### Finding the thickness of a film with (10-10) faces that gives Ti (P6/mmm) a target density of states near the Fermi level

The target here is a density of states near the Fermi level of 1.13 states/eV per atom for Ti (P6/mmm), accepted within 0.03 states/eV per atom. Runs at different values of the thickness of a film with (10-10) faces are calculated with PBEsol in VASP until one meets it. Before these calculations, the structures had been relaxed with a different method, PBE. Runs are available only at the following settings: 6.6, 10.6, 14.5 and 18.5 Å.

The first run, at 14.5 Å, gives 1.22 states/eV per atom. The result lies above the target. With only one run, the direction is not yet known, so the next run is placed at 18.5 Å. It gives 1.15 states/eV per atom. With this result inside the tolerance, the workflow stops, having used two runs in total.